A target phonon-limited resistivity at 300 K among crystals of space group Pmmm

This search looks for a crystal with a phonon-limited resistivity at 300 K of 4.1 μΩ cm, within 0.7 μΩ cm, among 12 crystals of space group Pmmm. The phonon-limited resistivity at 300 K is calculated with PBEsol in the unnamed code, one candidate at a time. Earlier calculations provide the starting data. The table lists the Fermi velocity for each candidate.

```
candidate  mean Fermi velocity (×10⁵ m/s)
TiCu2Mo                              3.67
RhIrWMo                              7.05
CoNiMo2                              3.56
Ta2CoNi                              3.99
PtRu3                                4.80
Cu3Pt                                6.65
AlCu3                               10.12
IrRuWMo                              6.15
Ag3Pt                                7.78
TiTaAl2                              4.22
NiCu3                                4.76
PtIrWMo                              4.87
```

Earlier results for crystals of space group Pmmm show that those with a higher Fermi velocity mostly have a lower phonon-limited resistivity at 300 K. This guides the choice of candidates.

Candidate one is PtIrWMo. It yields 12.8 μΩ cm.

The target is lower than this result. The next choice is RhIrWMo, whose Fermi velocity is higher, at 7.05 ×10⁵ m/s. It gives 7.0 μΩ cm.

Fitting a straight line to the last two results gives a Fermi velocity of about 8.14 ×10⁵ m/s. Of the candidates left, Ag3Pt is closest, with 7.78 ×10⁵ m/s. It yields 3.8 μΩ cm.

This is the crystal the search was looking for. It was found after three runs.